Among 12 crystals of space group I-4m2, you look for a mean nearest-neighbour distance of 1.7449 Å, with a tolerance of 0.0300 Å. The calculations run one by one in SevenNet with SevenNet-0. The table below lists the mean atomic mass of every candidate, which is already known.

```
candidate    mean atomic mass (u)
HfCoNiSi2                   70.46
La3Ge2N3O4                  55.67
NbSbO4                      46.44
YTaSi2O8                    37.83
La2Ti3MnO10                 39.77
TaAl2Ru                     84.00
GaIn2P3                     65.38
SiSn                        73.40
In3SbP2                     88.03
InAu2Pd                    153.79
Ga5SbP4                     59.43
ZrCoRuSi2                   61.48
```

The choice follows a trend from earlier results for crystals of space group I-4m2. Where the mean atomic mass is higher, the mean nearest-neighbour distance is mostly larger as well.

1. SiSn comes first, with a mean nearest-neighbour distance of 2.8413 Å.
2. The result lies above the target. You move to a lower mean atomic mass and pick YTaSi2O8 (37.83 u), which yields 1.7335 Å.

That matches the target of 1.7449 Å, and the search ends after two runs.